Among 14 crystals of space group P-6, we look for a density of 12.2 g/cm³, within 0.3 g/cm³. Calculations with LDA in GPAW handle one candidate at a time. For every candidate, the mean atomic mass is already known:

```json
[
  {"candidate": "TaNbMoP3", "mean atomic mass (u)": 77.12},
  {"candidate": "Si4PbC7", "mean atomic mass (u)": 33.63},
  {"candidate": "Hf3Co3Si2Ge", "mean atomic mass (u)": 93.45},
  {"candidate": "Hf3Ge3N8", "mean atomic mass (u)": 61.82},
  {"candidate": "V3Al3N8", "mean atomic mass (u)": 24.70},
  {"candidate": "LaYH6O6", "mean atomic mass (u)": 23.56},
  {"candidate": "Y3Al3Ni2Pd", "mean atomic mass (u)": 63.50},
  {"candidate": "Mn3Pd3Si2Ge", "mean atomic mass (u)": 68.10},
  {"candidate": "Ta3Co3Si2Ge", "mean atomic mass (u)": 94.27},
  {"candidate": "NbV2N3", "mean atomic mass (u)": 39.47},
  {"candidate": "Si3Ge3N8", "mean atomic mass (u)": 29.59},
  {"candidate": "Y3Al3NiPd2", "mean atomic mass (u)": 68.80},
  {"candidate": "Nb3Al3N8", "mean atomic mass (u)": 33.69},
  {"candidate": "TaNbC2", "mean atomic mass (u)": 74.47}
]
```

Past calculations on crystals of space group P-6 point to a trend. A higher mean atomic mass mostly comes with a higher density. This guides the choice of candidates. The first candidate is V3Al3N8. Its density comes out at 3.4 g/cm³. The result is too low. The next pick is Ta3Co3Si2Ge, with a higher mean atomic mass of 94.27 u. It returns 12.1 g/cm³. The result falls within the tolerance. This is the crystal the search set out to find.